At which biaxial strain in the (001) plane does the strain normal to the plane of Sc2InN3 (Immm) equal 1.446 %, within 0.100 %? PET-OMAD-S calculations in UPET are used to answer this. Runs are available at -2.4, -1.2, +1.2 and +2.4 % and at no intermediate or further settings.

Starting at -1.2 %, the calculated value is 0.731 %. So far the result is too low. From physics, a crystal that is stretched in a plane usually gets thinner across it. Accordingly, -2.4 % was run next, and it gave 1.506 %. Since this is close enough to 1.446 %, the search is complete. By interpolation between the runs, the value 1.446 % corresponds to about -2.31 %.